Selection by elastic constant C12 among crystals of space group P3m1 that contain hafnium

Among 12 crystals of space group P3m1 that contain hafnium, a crystal with an elastic constant C12 of 66 GPa is sought, within a tolerance of 4 GPa. Each candidate is calculated in turn, with MACE-MPA-0 in MACE. Earlier calculations provide the volume per atom for every candidate, as given in the following table.

```
candidate  volume per atom (Å³)
HfMoN                    13.397
HfNbWC3                  11.336
ZrHfWN3                  11.479
Hf2Mo2CN3                11.337
HfNbN                    14.460
YZr2Hf                   24.902
HfWCN                    11.187
HfTa2NbN4                10.947
HfV5CN5                   9.604
HfV2CN2                   9.832
HfMo2SiC2                12.878
ZrHf2WN4                 11.414
```

In earlier work on crystals of space group P3m1 that contain hafnium, crystals with a larger volume per atom have mostly shown a lower elastic constant C12. The next candidate is chosen with this in mind.

First, HfV2CN2 was calculated, giving 176 GPa.

The value lies above the target. The next calculation was for HfNbN, which has a larger volume per atom (14.460 Å³), and the result was 123 GPa.

The result exceeds the target. The next candidate is therefore YZr2Hf, whose volume per atom is larger at 24.902 Å³. Its result was 67 GPa.

The result matches the target of 66 GPa, so this is the crystal that was looked for. The search took three runs.